## Step by step: reaching a chosen band gap in SiC (zinc blende) by changing the biaxial strain in the (110) plane

We want to find the biaxial strain in the (110) plane at which SiC (zinc blende) has a band gap of 1.17 eV, allowing 0.01 eV either way. Each run is a calculation with PBEsol in FLEUR MaX-R8.1. The structures used here were relaxed beforehand with r2SCAN, another method. Runs are available at 0, +0.5, +1 and +1.5 % and at no other settings.

We start at 0 % and get 1.24 eV. The value from the first run, made at the end of the range, is too high. The remaining settings all lie on one side, so +0.5 % comes next. It yields 1.20 eV. From a linear estimate through the last two runs we get about +0.88 %, so we run at the nearest available setting, +1 %. It gives 1.17 eV. This is close enough: +1 % gives 1.17 eV, so the target of 1.17 eV is met after three runs.

It helps to collect all the runs in one place, so the table below gives them in the order they were made.

| strain (%) | band gap (eV) |
|---|---|
| 0 | 1.24 |
| 0.5 | 1.20 |
| 1 | 1.17 |